Here we have 14 crystals of space group P4/mmm. We want one whose density is 5.621 g/cm³, give or take 0.300 g/cm³. The runs use PBE in VASP, one candidate at a time. For each candidate we already know the mean atomic mass:

```
candidate  mean atomic mass (u)
InHgSe                   131.46
Y3S                       74.69
Zn5O                      57.15
AlOsF4                    48.87
La3Si2F                   81.98
Bi2Te2O3                 103.02
NaCdF4                    35.23
BeCdF4                    32.90
YNbTl                    128.73
Nb2W                     123.22
In2O                      81.88
SiO                       22.04
TaF3                      59.49
TaAuMo                   157.96
```

Among crystals of space group P4/mmm, a higher mean atomic mass mostly goes with a higher density. Earlier results show this. It guides our choice. We begin with BeCdF4 and obtain 3.936 g/cm³. This is too low. So we pick a crystal with a higher mean atomic mass: Zn5O, with 57.15 u. It gives 5.371 g/cm³. So this is the crystal we were looking for.